### Setting the shortest interatomic distance of AlN (wurtzite) through the uniaxial strain along z

You want to know what uniaxial strain along z brings the shortest interatomic distance of AlN (wurtzite) to 1.899 Å, give or take 0.001 Å. I find out with r2SCAN in the unnamed plane-wave code. I can run the calculations at -3.17, -1.63, 0, +1.81 and +2.48 % and at no other settings.

My first run is at 0 %. It gives 1.888 Å.

So far the value comes out too low. I choose +2.48 % next because stretching a crystal usually moves its atoms apart, and it gives 1.899 Å.

With 1.899 Å at +2.48 %, the target is met after two runs.